**GaAlSb2 (Cm): share of Sb replaced by As required for a given Young's modulus**

Target: a Young's modulus of 92.32 GPa within 1.00 GPa for GaAlSb2 (Cm). Variable: share of Sb replaced by As. Calculations: PET-OMAD-S, UPET. Only the settings 0, 25, 50, 75 and 100 % are available for calculation.

The first run is at 50 % and gives 81.75 GPa. The result falls short of the target. To find the direction, a second run is made at 25 %, giving 74.21 GPa.

The linear estimate is about 85 %, and the nearest setting available is 75 %. It gives 87.14 GPa. Estimate (straight line, last two runs): 95 %. Available setting closest to it: 100 %, with 92.93 GPa. The result lies within the tolerance around the target 92.32 GPa. The search stops after four runs.

All runs described above are listed below in the order in which they were made.

| share replaced (%) | Young's modulus (GPa) |
|---|---|
| 50 | 81.75 |
| 25 | 74.21 |
| 75 | 87.14 |
| 100 | 92.93 |